**Searching crystals with the Heusler structure that contain molybdenum for one with the wanted Fermi velocity**

To find a crystal with a Fermi velocity of 2.71 ×10⁵ m/s (within 0.07 ×10⁵ m/s) among 11 crystals with the Heusler structure that contain molybdenum, I ran PBE calculations in the unnamed code, one candidate after another.

From earlier calculations, the mean nearest-neighbour distance of each candidate is as follows:

```
candidate	mean nearest-neighbour distance (Å)
NbAlMo2	2.7544
TiMn2Mo	2.5763
Ta2CdMo	2.8573
TiNbMo2	2.7687
TiCo2Mo	2.5976
TiRe2Mo	2.7058
Ta2HgMo	2.8626
LiTa2Mo	2.7733
Ta2InMo	2.8718
TiCr2Mo	2.6114
Ta2GaMo	2.7948
```

Within crystals with the Heusler structure that contain molybdenum, earlier results point to a lower Fermi velocity for those with a larger mean nearest-neighbour distance in most cases, so I used that as a guide. For TiCr2Mo, the first candidate, the Fermi velocity came out as 4.16 ×10⁵ m/s. That is too high, so the next candidate had a larger mean nearest-neighbour distance: LiTa2Mo, at 2.7733 Å. It gave 4.18 ×10⁵ m/s. With LiTa2Mo the search went backwards, despite the rule of thumb, so the mean nearest-neighbour distance evidently isn't everything. With the result too high, I turned to Ta2InMo, which has a larger mean nearest-neighbour distance (2.8718 Å), and obtained 2.17 ×10⁵ m/s. Fitting a straight line to the last two results gives a mean nearest-neighbour distance of 2.8453 Å or so for the target. Among the rest, Ta2CdMo is closest at 2.8573 Å, and its value came to 2.38 ×10⁵ m/s. With the result too low, I turned to Ta2GaMo, which has a smaller mean nearest-neighbour distance (2.7948 Å), and obtained 2.70 ×10⁵ m/s. This crystal fits the target, so no further candidates needed checking.